# Which of the crystals of space group P3m1 has the maximum zone-centre phonon frequency without LO shift we want

The question is which of 14 crystals of space group P3m1 has a maximum zone-centre phonon frequency without LO shift of 550.34 cm⁻¹, within 20.00 cm⁻¹. I calculated the maximum zone-centre phonon frequency without LO shift for one candidate at a time, with MACE-MPA-0 in MACE. The volume per atom of every candidate is already known from earlier calculations. I have listed them below.

<table>
<tr><th>candidate</th><th>volume per atom (Å³)</th></tr>
<tr><td>Al3NiCuRu</td><td>12.943</td></tr>
<tr><td>YAlAs2</td><td>28.532</td></tr>
<tr><td>In2Cu2Ag2Au3</td><td>17.529</td></tr>
<tr><td>YScTi2O6</td><td>11.074</td></tr>
<tr><td>MgCdSe2</td><td>28.738</td></tr>
<tr><td>HfTa5Ge3C3</td><td>17.327</td></tr>
<tr><td>CaZn2SbAs</td><td>23.875</td></tr>
<tr><td>CoRh7Ru6</td><td>13.776</td></tr>
<tr><td>TiNb2WC4</td><td>12.723</td></tr>
<tr><td>Al4Ni3Cu3Ag2</td><td>13.402</td></tr>
<tr><td>MgMnCdO3</td><td>14.459</td></tr>
<tr><td>Mg2Zn3CdS6</td><td>22.180</td></tr>
<tr><td>Ga2PN</td><td>16.102</td></tr>
<tr><td>Zr5NbC3N3</td><td>12.362</td></tr>
</table>

The choice was guided by earlier results for crystals of space group P3m1. In those, a larger volume per atom mostly came with a lower maximum zone-centre phonon frequency without LO shift.

The search began with Mg2Zn3CdS6. That gives 354.79 cm⁻¹. The result is below the target. I moved to a crystal with a smaller volume per atom, MgMnCdO3 with 14.459 Å³. It comes out at 534.98 cm⁻¹. So this is the crystal that meets 550.34 cm⁻¹.